Here's the question. We have 10 crystals that contain tellurium. Which one has a maximum zone-centre phonon frequency without LO shift of 238.24 cm⁻¹, within 7.00 cm⁻¹? We calculate the maximum zone-centre phonon frequency without LO shift with r2SCAN in VASP, one candidate at a time.

What we know going in is the mean atomic mass of every candidate:

| candidate | structure | mean atomic mass (u) |
|---|---|---|
| Al2TeS | P4/mmm | 53.4 |
| Pb2TeS | P4/mmm | 143.5 |
| Cd2HgTe3 | I-4m2 | 134.7 |
| InBiTe2 | R-3m | 144.8 |
| Mg2TeSe | I-42d | 63.8 |
| Pb2TeS | R-3m | 143.5 |
| Pb3Te2Se | I4/mmm | 159.3 |
| MgHgTe2 | R3m | 120.0 |
| TeSe3 | P4/mmm | 91.1 |
| HfTe | WC type | 153.0 |

Earlier results for crystals that contain tellurium show a pattern. Those with a higher mean atomic mass mostly have a lower maximum zone-centre phonon frequency without LO shift. We use that to pick the next candidate.

The first run is HfTe, and it gives 178.92 cm⁻¹. That's below the target. We go for a lower mean atomic mass: MgHgTe2, with 120.0 u. Result: 242.51 cm⁻¹. So the answer is MgHgTe2, with 242.51 cm⁻¹. We needed two runs to get there.